Which of 9 crystals that contain barium has a formation energy of -0.8302 eV/atom, within 0.1000 eV/atom? The formation energy was calculated with MACE-MPA-0 in MACE, one candidate at a time.

The table lists the mean nearest-neighbour distance of the candidates, as obtained in earlier calculations.

```
candidate	structure	mean nearest-neighbour distance (Å)
BaTl2	P6_3/mmc	3.29
BaHfS3	cubic perovskite	2.70
BaCaZr2O6	Fm-3m	2.28
Ba4Zr3SnO12	P4/mmm	2.29
Ba3Ti2PbO9	Cmmm	2.17
BaCaZr2O6	Imm2	2.20
BaSrZr2O6	P4/mmm	2.28
BaSrZrSnO6	P4_2/m	2.23
BaNaP	P-62m	3.11
```

Among crystals that contain barium, a larger mean nearest-neighbour distance has mostly gone with a higher formation energy in earlier results, and the search uses this.

1. A first calculation for BaSrZr2O6 yields a formation energy of -3.3665 eV/atom.
2. The value falls short, which points to a crystal with a larger mean nearest-neighbour distance. Next is BaTl2 (3.29 Å), giving -0.3802 eV/atom.
3. A straight-line estimate through the last two results lands at a mean nearest-neighbour distance of about 3.14 Å. Since BaNaP, at 3.11 Å, is closest among the rest, it was run next and gave -0.7867 eV/atom.

This crystal meets the target of -0.8302 eV/atom and is the one we wanted. The search took three runs.